# Band gap of CaO (rock salt) as a function of biaxial strain in the (110) plane

At which biaxial strain in the (110) plane does the band gap of CaO (rock salt) equal 7.258 eV, within 0.020 eV? GLLB-SC calculations in GPAW are used to answer this. The geometries were taken from earlier relaxations with HSE06. Runs are available at -3.6, -2.4, -1.2 and 0 % and at no intermediate or further settings.

The first calculation is done at 0 % and gives 7.310 eV. With the first run at the edge of the range giving too high a value, the search could only move in one direction. −2.4 % was therefore used next and gave 7.144 eV.

The straight line through the two most recent results crosses the target at about −0.8 %. At −1.2 %, the nearest setting available, the result is 7.230 eV. Since −1.2 % and 0 % are neighbours and their results bracket 7.258 eV without either falling within the tolerance, no setting satisfies the search. The nearest result, 7.230 eV, belongs to −1.2 %. By linear interpolation the target would be reached at about −0.8 %.